### Search over share of Si replaced by C for a target mean nearest-neighbour distance of Si (diamond)

The task was to determine at which share of Si replaced by C Si (diamond) has a mean nearest-neighbour distance of 2.360 Å to within 0.040 Å. I answered it with PBEsol runs in GPAW 26.7.0. In this setup, runs are possible only at 0, 37.5, 62.5, 75 and 100 %.

I began with a run at 62.5 %, which gave 1.734 Å. The value is below the target. To find the direction, I tried 75 %, which gave 1.685 Å. The last step went the wrong way, so I ran 37.5 %, on the other side. It gave 1.988 Å. The last step went the right way but not far enough, so I ran 0 % next. It gave 2.356 Å. The result lies within the tolerance of the target, so no further runs are needed.